# Finding the share of Hf replaced by Zr that gives Hf3Si3N8 (R3) a target lattice parameter a

We want the share of Hf replaced by Zr at which Hf3Si3N8 (R3) has a lattice parameter a of 9.3054 Å, to within 0.0020 Å. The runs use PET-OMat-S in UPET 0.3.1. The available settings are 0, 33.3, 66.7 and 100 %. There are no runs at any other setting.

At 33.3 %, the result is 9.2639 Å.

100 % next, since the result is too low and a single run shows no direction. It gives 9.3051 Å.

That is within the tolerance, so the search stops here.